### Locating a chosen volume per atom among crystals that contain indium

Among 13 crystals that contain indium, we seek one with a volume per atom of 20.77 Å³ within 0.70 Å³. The calculations use PET-OMat-S as implemented in UPET 0.3.1, one candidate at a time.

Each candidate is listed with its known mean atomic mass.

| candidate | mean atomic mass (u) |
|---|---|
| In2S3 (R-3c) | 65.2 |
| InBN2 (P3m1) | 38.4 |
| AlGaInAs3 (Imm2) | 72.7 |
| InPdSn2 (P-3m1) | 114.7 |
| In4As3P (Cm) | 89.4 |
| AlIn2B3N6 (P31m) | 31.1 |
| AlIn2P2N (P3m1) | 55.4 |
| MnInO3 (P6_3/mmc) | 43.6 |
| InCuSe2 (C2/m) | 84.1 |
| Ga5InSb5P (Pmm2) | 91.9 |
| In4As3P (R3m) | 89.4 |
| In2Ni2AgAu (P-6m2) | 108.6 |
| In2CuAgSe4 (Ama2) | 89.6 |

Previous results on crystals that contain indium indicate that the volume per atom is mostly larger where the mean atomic mass is higher. The search relies on this trend.

We start with AlGaInAs3, which gives 25.54 Å³.

The result is too high. We therefore pick a crystal with a lower mean atomic mass: AlIn2P2N, at 55.4 u. It gives 20.97 Å³.

The target, 20.77 Å³, is thus met by this crystal. In total the search took two runs.